Which of these 11 crystals that contain aluminium has a bulk modulus of 131.80 GPa? We accept anything within 5.00 GPa and check candidates one by one with MACE-MPA-0 calculations in MACE 0.3.16. Earlier calculations give us the formation energy of every candidate, as listed here:

| candidate | formation energy (eV/atom) |
|---|---|
| Al2PN (R-3m) | -0.51 |
| Al3CuAg (P3m1) | -0.05 |
| AlCu2Ru (F-43m) | -0.16 |
| Al3GaSb2As2 (Amm2) | -0.28 |
| Al5GaAs5P (Cm) | -0.48 |
| Al4Bi3AsO12 (R3m) | -2.20 |
| Ti3V3Al2C4 (P3m1) | -0.68 |
| AlGaInAs3 (Imm2) | -0.34 |
| Al10Co3PtRh (Pm) | -0.53 |
| CrAlCuSb (P2_1) | 0.15 |
| Al2Ga4AsP5 (P1) | -0.48 |

To choose the next candidate, we lean on earlier results for crystals that contain aluminium, which show that those with a higher formation energy mostly have a lower bulk modulus.

Our first choice is Ti3V3Al2C4, and we get 198.92 GPa. The result exceeds the target. The next choice, CrAlCuSb, has a higher formation energy of 0.15 eV/atom and gives 71.76 GPa. If we draw a straight line through the last two points, the target sits near a formation energy of -0.24 eV/atom. The nearest remaining candidate is Al3GaSb2As2, at -0.28 eV/atom, which gives 58.23 GPa. That went the wrong way: Al3GaSb2As2 took us away from the target. The formation energy is only a rough guide. With the value below the target, Al10Co3PtRh is tried next for its lower formation energy of -0.53 eV/atom. The result is 135.22 GPa. That settles it: this is the crystal we were looking for, found after four runs.